Calculations with PBE in GPAW locate the biaxial strain in the (001) plane that brings the mean nearest-neighbour distance of Si5SnC6 (Cm) to 1.8760 Å, within 0.0020 Å. Values exist only at -3, -2, -1 and 0 %, with no intermediate settings.

Initially, at 0 %, the value is 1.9139 Å. The result is too high, and because stretching a crystal usually moves its atoms apart, the correction points toward -2 %. The run there gives 1.8905 Å. By a straight line through the two latest runs, the target lies at about -3.2 %, so -3 % is next, giving 1.8773 Å. This is within the tolerance of the target, and the search ends.